Solution: choosing the biaxial strain in the (001) plane that gives MgScGe2 (Amm2) its wanted Fermi velocity

For MgScGe2 (Amm2), find the biaxial strain in the (001) plane at which the Fermi velocity comes to 4.58 ×10⁵ m/s within 0.02 ×10⁵ m/s. Each run is a calculation with PBEsol in VASP 6.6.1. The setting must be one of -1.6, -0.8, 0, +0.8 and +1.6 %, as no other runs are possible.

Starting at 0 %, the result is 4.36 ×10⁵ m/s.

One run cannot tell which way raises the value, so the next is at -1.6 %. It gives 4.57 ×10⁵ m/s. This is within the tolerance, so the search ends here.